The question is at which share of S replaced by Se the volume per atom of Li2S (antifluorite) reaches 18.1 Å³, within 0.1 Å³. It is answered by calculations with PBE in VASP 6.6.1. At settings other than 0, 25, 50, 75 and 100 %, no runs could be done.

At 25 %, the first calculation yields 16.2 Å³. Being too low, the result calls for a change of setting whose direction is not yet known. The run at 0 % gives 15.5 Å³. A straight line through the last two runs reaches the target at about 93 %. The nearest available setting is 100 %, which gives 18.1 Å³. This result is close enough to the target of 18.1 Å³, so the search stops here, after three runs in total.